Question: which of the 9 sheets that contain tellurium has a minimum direct gap of 0.751 eV, within 0.040 eV? The minimum direct gap is calculated with PBE+D3(BJ) in GPAW, one candidate at a time.

Mean nearest-neighbour distance of the candidates, from earlier calculations:

| candidate | form | mean nearest-neighbour distance (Å) |
|---|---|---|
| ScSb3Te4Se2 | 2 layers | 2.83 |
| CdPbTe2 | single layer | 2.88 |
| Ga2Te2ICl | single layer | 2.48 |
| Bi2TeSe2 | 3 layers | 2.94 |
| InSb3Te5Se | single layer | 2.94 |
| SbAsTe2Se | single layer | 2.87 |
| GaInTeSe | parallel, Se over Ga | 2.64 |
| BiSbTeSe2 | parallel, Se over Sb | 2.90 |
| W4TeS7 | single layer | 2.44 |

Among sheets that contain tellurium, a larger mean nearest-neighbour distance has mostly gone with a smaller minimum direct gap in earlier results. The choice of candidate follows this trend.

Starting with Bi2TeSe2, the minimum direct gap comes out as 0.630 eV. Since the last result is too low, the next candidate has a smaller mean nearest-neighbour distance: BiSbTeSe2, at 2.90 Å, giving 0.723 eV. This crystal is the one sought, and the search ends.